### Screening of crystals that contain copper by transverse speed of sound

Goal: find among 12 crystals that contain copper one with a transverse speed of sound of 1.665 km/s within 0.080 km/s. Candidates are calculated one after another using PET-MAD-S 1.6 in UPET 0.3.1. The table lists the mean atomic mass of all candidates, known beforehand.

```
candidate	structure	mean atomic mass (u)
GaCd2CuS4	I-42m	60.79
Ca2Cu2AsP	P-6m2	52.19
GaCuTeS	Cc	73.23
InCuSeS	P3m1	72.35
TiAl2Cu	P4/mmm	41.34
Cu2Ir	CdI2 type	106.44
InCu2Au	P4/mmm	109.72
Sc2Cu3Ru3C2	Pmmm	60.78
CuBr	zinc blende	71.72
Al6CuRu2	C2/m	47.51
TaAl6Cu	P4/mmm	50.80
CuPbPF	P4/mmm	80.18
```

The search relies on earlier results for crystals that contain copper. In these, the transverse speed of sound is mostly lower where the mean atomic mass is higher.

Candidate 1 is InCuSeS. The calculated transverse speed of sound is 1.901 km/s.

That is too high. Next comes a crystal with a higher mean atomic mass: CuPbPF, at 80.18 u. It gives 2.034 km/s.

The rule of thumb fails for CuPbPF. Other factors besides the mean atomic mass matter. The search continues. Since that is too high, we choose Cu2Ir, with a higher mean atomic mass of 106.44 u, and obtain 2.487 km/s.

Unexpected: Cu2Ir ends up further from the target. The mean atomic mass is not the whole story. The search continues. With the result too high, the search moves to InCu2Au, whose mean atomic mass of 109.72 u is higher, and obtains 1.627 km/s.

This is the crystal the search was for. The search ends.